The task: among 13 crystals that contain chromium, find one with a maximum atomic spin moment of 3.960 μB, give or take 0.090 μB. Each candidate is calculated separately with PBEsol, using Quantum ESPRESSO. Here is the volume per atom of each candidate, taken from earlier calculations.

| candidate | structure | volume per atom (Å³) |
|---|---|---|
| Hf3Ti3Cr2N8 | Immm | 10.06 |
| TaCrRu2N4 | P3m1 | 9.76 |
| Ti2CrN3 | P-3m1 | 8.98 |
| CrF2 | P2_1/c | 12.93 |
| CrAuS2 | R-3m | 18.28 |
| BaCrS2 | P4/nmm | 23.07 |
| CrPb2 | P6_222 | 24.54 |
| Cr2AlCuS6 | R3 | 16.48 |
| Zr2Ti2CrN5 | Immm | 10.30 |
| CrCuS2 | R3m | 15.65 |
| CrMoSi2 | P2_1 | 13.12 |
| CrCl2 | Pnn2 | 21.50 |
| CrMoO6 | P4/mmm | 12.62 |

To choose the next candidate, we use a trend from earlier results for crystals that contain chromium: where the volume per atom is larger, the maximum atomic spin moment is mostly larger too. Our first calculation is for BaCrS2, and it gives a maximum atomic spin moment of 3.068 μB. Since the result is too low, CrPb2 comes next. Its volume per atom of 24.54 Å³ is larger. The calculation gives 3.957 μB. That matches the target of 3.960 μB, so the search ends with this crystal.